# On the thickness of a film with (11-20) faces required for a given density of states near the Fermi level of TaN (WC type)

The question considered here is which thickness of a film with (11-20) faces gives TaN (WC type) a density of states near the Fermi level of 1.011 states/eV per atom, to within 0.030 states/eV per atom. It is answered with r2SCAN calculations carried out in VASP. The set of settings at which calculations were possible is limited to 4.4, 5.9, 7.3 and 8.8 Å.

The first calculation, at 5.9 Å, gives 0.542 states/eV per atom. This value is too low. Since a single run does not indicate in which direction to proceed, a second calculation is made at 7.3 Å, which yields 0.501 states/eV per atom. Since the value moved away from the target, the search turns to the other side, where a calculation at 4.4 Å gives 1.024 states/eV per atom. This value meets the target of 1.011 states/eV per atom within the tolerance, so no further runs are required.